The aim is to find, among 12 crystals that contain arsenic, one with a transverse speed of sound of 3.2 km/s, within 0.1 km/s. Candidates are calculated one after the other with PET-OMat-S+D3(BJ) in UPET.

The candidates and their known mean atomic masses:

\begin{tabular}{lrr}
\hline
candidate & structure & mean atomic mass (u) \\
\hline
Ga2CdSiAs4 & I-42m & 72.5 \\
Al7Sb3As4 & R3m & 61.0 \\
In5AsP4 & I-4 & 77.3 \\
Al2InSbAs2 & Imm2 & 73.4 \\
Al2InAs2P & I-4m2 & 58.3 \\
B4AsP3 & R3m & 26.4 \\
LiZnAs & half-Heusler & 49.1 \\
In6As5N & P31m & 89.8 \\
Al2In5As6P & Imm2 & 79.2 \\
TiCoAs & half-Heusler & 60.6 \\
GaIn4AsP4 & Cm & 72.8 \\
Ga2AsP & P3m1 & 61.3 \\
\hline
\end{tabular}

For crystals that contain arsenic, earlier results link a higher mean atomic mass to a lower transverse speed of sound in most cases. Candidates are chosen with this in mind.

The first candidate is Al2InAs2P. Its transverse speed of sound comes out as 2.9 km/s.

Too low. A crystal with a lower mean atomic mass is chosen, LiZnAs (49.1 u), and gives 3.2 km/s.

This matches 3.2 km/s within the tolerance. The search ends here.